**Data for crystals that contain osmium: locating a given mean nearest-neighbour distance**

Which of 10 crystals that contain osmium has a mean nearest-neighbour distance of 1.960 Å, within 0.030 Å? To answer this, the mean nearest-neighbour distance is calculated for one candidate at a time with optB88-vdW in CP2K 2026.2. The table below gives the known mean atomic mass of each candidate.

| candidate | structure | mean atomic mass (u) |
|---|---|---|
| YOs2Si2 | I4/mmm | 105.1 |
| LuOs2Si2 | I4/mmm | 122.3 |
| TiOs | CsCl type | 119.0 |
| Ti3RuOs2 | P-3m1 | 104.2 |
| OsO3 | ReO3 type | 59.6 |
| OsSbS | P2_1/c | 114.7 |
| OsSi | CsCl type | 109.2 |
| YOs2 | P6_3/mmc | 156.5 |
| OsO2 | rutile | 74.1 |
| OsS2 | rutile | 84.8 |

Among crystals that contain osmium, a higher mean atomic mass has mostly gone with a larger mean nearest-neighbour distance in earlier results, and the choice of candidates is guided by this.

Beginning with TiOs, the result is 2.679 Å. Since the result exceeds the target, OsO3 is chosen next for its lower mean atomic mass of 59.6 u. Its value is 1.875 Å. A linear estimate based on the last two results puts the required mean atomic mass at about 65.9 u. The nearest candidate left is OsO2, with 74.1 u, and the calculation gives 1.959 Å. This is the crystal sought, as its value is close enough to 1.960 Å.